We vary the pressure for SrGeO3 (cubic perovskite). The goal is a band gap of 0.68 eV, within 0.06 eV. The calculations use optB86b-vdW in VASP 6.6.1. The calculations can be done only at 0, 5, 10 and 15 GPa.

We start at 0 GPa. The result is 0.00 eV. The first run was made at an extreme setting. Its result was too low. That leaves only the settings on one side. The next choice is 10 GPa, which gives 0.55 eV.

The direction was right, but the step was too small. The next run is at 15 GPa. The result is 0.84 eV. Here the target of 0.68 eV lies between two neighbouring settings, 10 GPa and 15 GPa. Neither of their results is within the tolerance. Of the two, 10 GPa comes closest, at 0.55 eV. Interpolating linearly, the target would be met at about 12.2 GPa.